For AlPt3 (Cu3Au type), the strain along [110] under uniaxial stress is sought at which the volume per atom equals 14.96 Å³, within 0.01 Å³. Calculations with PET-OMat-S, carried out in UPET 0.3.1, provide the answer. Calculations can be performed only at the following settings: -1.5, 0, +1.5 and +3 %.

At 0 %, the starting point, the result is 15.04 Å³. At this stage the result is too high. It is known that stretching a crystal usually gives it more volume, and the search therefore moves to −1.5 %, where the value is 14.96 Å³. It agrees with the target of 14.96 Å³ within the tolerance, which concludes the search.